Goal for InN (wurtzite): find the biaxial strain in the plane normal to [001] that gives a shortest interatomic distance of 2.204 Å, to within 0.003 Å. Runs are done in the unnamed code at the PBE level. The available settings are -4.72, -2.84, 0 and +4.44 %, and no others can be run.

Beginning with 0 %, the value comes out at 2.183 Å. Current value too low. As stretching a crystal usually moves its atoms apart, +4.44 % is the setting to try now. It gives 2.206 Å. Close enough to 2.204 Å. Stopped after two runs. Between the runs, the exact value of 2.204 Å would be hit at roughly +4.05 %.